Problem: find the biaxial strain in the (0001) plane for which the density of Zr3Hf2TiN6 (P3m1) is 9.610 g/cm³, within 0.020 g/cm³. Method: calculations with PET-OMAD-S, carried out in UPET. Calculations can only be carried out at the following settings: -3.6, -2.4, -1.2 and 0 %.

At 0 %, the first calculation gives 9.382 g/cm³. The value so far is too low. Since stretching a crystal usually lowers its density, the next setting to try is -1.2 %, which gives 9.496 g/cm³. A straight line through the last two runs reaches the target at about -2.4 %. The nearest available setting is -2.4 %, which gives 9.623 g/cm³. This meets the target of 9.610 g/cm³ within the tolerance, and the search ends.